## Determination of the pressure at which NbCl3O (P4_2/mnm) attains a target effective electron mass

Calculations with rSCAN in VASP were used to find the pressure that brings the effective electron mass of NbCl3O (P4_2/mnm) to 0.998 mₑ within 0.005 mₑ. All crystal structures were relaxed beforehand with r2SCAN+D3(BJ). Within this data set, the setting takes the values 0, 1.5, 3 and 4.5 GPa only.

A first run was made at 0 GPa. It gives 1.079 mₑ. A value that is too high at the very end of the range leaves only the settings on one side to be tried, and the search accordingly moved to 3 GPa, where the result was 0.995 mₑ. This meets the target within the tolerance, so the search terminates. Interpolation between the runs places exactly 0.998 mₑ at about 2.89 GPa.